### Searching crystals of four elements for a target effective electron mass

The aim is to find a crystal among 11 crystals of four elements whose effective electron mass is 0.40 mₑ, accurate to 0.06 mₑ. Candidates are run one at a time with PBE in VASP. From previous calculations, the band gap of each candidate is as follows.

```
candidate    structure  band gap (eV)
Zn3HgSe2S2        Pmm2           0.58
ZnCdTeSe          Pmm2           0.46
Al3In2As3P2         Cm           1.09
SrAl2SnO6        P-3m1           1.12
Mg7HgSe2S6          Cm           1.86
YTaPb2O6          Pmm2           2.12
Mg3ZnCdO5         P2/m           2.01
NbAu3Se2S2        Cmm2           0.43
Al2Ga2As3N          C2           0.35
Sc2TiPbO6          R32           1.57
Li3TaTe4O12         P1           3.05
```

For crystals of four elements, previous results suggest that the effective electron mass is usually larger when the band gap is larger. This steers the search. For Mg7HgSe2S6, the first candidate, the calculated effective electron mass is 0.25 mₑ. Since the value is too low, a crystal with a larger band gap comes next. That is YTaPb2O6, at 2.12 eV, and it yields 0.41 mₑ. That makes this the crystal we were after, and the search is complete.